In-plane stress of In2S3 (P-3m1) as a function of biaxial strain in the (0001) plane

For In2S3 (P-3m1), the in-plane stress is to be brought to 1.44 GPa, within 0.30 GPa, by choice of biaxial strain in the (0001) plane. Each run is a calculation with PBE+D3(BJ) in VASP. Runs can be carried out at -2, -1, +1 and +2 % and at no other setting.

At -1 %, the first run yields -1.43 GPa. With the value too low, the next setting is chosen on the side indicated by physics: more stretching needs more tensile stress. This gives +1 %, with the result 1.33 GPa. This meets the target 1.44 GPa within the tolerance. The search ends, having taken two runs.